Finding the thickness of a hydrogen-capped film with (11-20) faces that gives SiGe (wurtzite) a target band gap

At which thickness of a hydrogen-capped film with (11-20) faces does the band gap of SiGe (wurtzite) reach 2.62 eV, within 0.10 eV? Calculations with GLLB-SC in GPAW answer this. All crystal structures had first been relaxed with r2SCAN, and the calculations start from these. Only the settings 3.9, 5.9, 7.8 and 9.8 Å are available for the runs, so the answer has to be one of these.

A first run is made at 5.9 Å, and it gives 3.47 eV. The value is above the target. With only one run, the direction is not yet known, so we try 9.8 Å as well and obtain 2.15 eV. Between 5.9 Å and 9.8 Å the value passes the target, so 7.8 Å is chosen next. The result is 2.68 eV. No more runs are needed, since this result is within the tolerance of the target.